The minimum direct gap of SiSnC2 (P6_3mc) should come to 2.234 eV, within 0.008 eV. I search over the strain along [0001] under uniaxial stress, with LDA in FLEUR MaX-R8.1. The geometries come from an earlier PBE relaxation. Only -1.5, -1, -0.5 and 0 % can be computed, so I stay with those.

I begin with -1.5 % and get 2.287 eV. Since the first run sat at an extreme setting and gave too high a value, only one direction is left to search. The next run used -0.5 %. It gave 2.180 eV. A linear estimate gives about -1.00 %. I take -1 %, the nearest setting, and get 2.236 eV. This result is within the tolerance, so no further runs are needed.

I collect all runs in the table below, earliest first.

```
strain (%),minimum direct gap (eV)
-1.5,2.287
-0.5,2.180
-1,2.236
```